Given 11 crystals that contain nitrogen, we look for one whose maximum instantaneous d-shell moment equals 1.781 μB within 0.010 μB, calculating candidates one by one with PBEsol+DMFT in w2dynamics. The geometries used here come from an earlier relaxation with r2SCAN. The DMFT results are for the paramagnetic state at 600 K. Values of maximum lasting d-shell moment for the candidates, known from earlier calculations, are given in the table.

```
candidate           max. lasting moment of a d shell (μB)
ScTiN2 (R-3m)                                        0.09
Zr2NbN3 (P-3m1)                                      0.08
HfWMoN3 (Imm2)                                       0.17
TiN (WC type)                                        0.22
ZrHfTiAlN (Amm2)                                     0.10
CaTiN2 (P3m1)                                        0.05
Ti3GaN2 (P6_3/mmc)                                   0.12
Zr2V2C3N (R-3m)                                      0.33
Ti3AlN4 (Pm-3m)                                      0.09
Ti3AlN2 (P6_3/mmc)                                   0.14
TaMoN2 (Pmma)                                        0.13
```

In earlier results for crystals that contain nitrogen, crystals with a larger maximum lasting d-shell moment mostly have a larger maximum instantaneous d-shell moment. This rule, which applies to crystals that contain nitrogen, directs the search.

For Ti3AlN4, the first candidate, the calculation gives 1.426 μB.

The result is below target, so a larger maximum lasting d-shell moment is called for. Zr2V2C3N has 0.33 μB and comes out at 1.786 μB.

Since this agrees with the target 1.781 μB, the crystal sought has been found.